This section determines the strain along [010] under uniaxial stress at which Hf4CoCu (C2/m) attains a density of 12.66 g/cm³, with a tolerance of 0.01 g/cm³. All runs use MACE-MPA-0 in MACE 0.3.16. Calculations can be run only at the settings -1.5, -0.75, 0, +0.75 and +1.5 %.

The search starts at +1.5 %, where the value is 12.58 g/cm³. The value so far is too low. It is known that stretching a crystal usually lowers its density. The next setting is therefore +0.75 %, on the side this points to. It gives 12.62 g/cm³.

The last two runs define a straight line. It meets the target at roughly 0.00 %, so the next run is at 0 %. The value is 12.66 g/cm³. This value is close enough to the target of 12.66 g/cm³. No further run is needed.